### AlInAsP (P3m1): biaxial strain in the (0001) plane required for a target mean nearest-neighbour distance

Search over the biaxial strain in the (0001) plane for AlInAsP (P3m1), target mean nearest-neighbour distance 2.431 Å, tolerance 0.001 Å. Method PBEsol, program VASP 6.6.1. Settings that can be run are limited to -1, -0.5, 0, +0.5 and +1 %.

First run at 0 %: 2.436 Å.

Current value: too high. Since stretching a crystal usually moves its atoms apart, the next setting is -0.5 %. Result: 2.431 Å. That meets the target 2.431 Å within tolerance. Search stopped after two runs.